The biaxial strain in the (0001) plane at which ZrV2Se5S (P3m1) reaches the wanted density of states near the Fermi level

To find the biaxial strain in the (0001) plane that gives ZrV2Se5S (P3m1) a density of states near the Fermi level of 0.587 states/eV per atom (within 0.005 states/eV per atom), I ran VASP with LDA at several settings. Before these runs, the structures were relaxed with a different method, PBE+D3(BJ). We can only run it at -3.6, -2.4, -1.2 and 0 %.

The starting point was 0 %, which gave 0.561 states/eV per atom. Since the first setting sits at the edge of the range and fell short, only one direction is open. I ran -2.4 % next. The result is 0.620 states/eV per atom.

Drawing a straight line through the last two points gives about -1.1 %. The closest I could run was -1.2 %, which gave 0.585 states/eV per atom. This lies within the tolerance of the target. The search took three runs.